## Search over biaxial strain in its plane for the ionisation energy of GeS (single layer)

Goal: find the biaxial strain in its plane at which the ionisation energy of GeS (single layer) reaches 5.073 eV, within 0.010 eV. Calculated with HSE06@PBE in GPAW. Structures were relaxed beforehand with a different method, PBEsol. Settings are limited to 0, +0.5, +1 and +1.5 %. Other values cannot be run.

First run at 0 %: 4.810 eV. The first run used the setting at one end of the range. Its value was too low. Only settings on one side are left, so +0.5 % is next. It gives 4.902 eV.

From a straight line through the last two results: about +1.43 %. Nearest setting, +1.5 %, gives 5.078 eV. Close enough to 5.073 eV. Search done after three runs.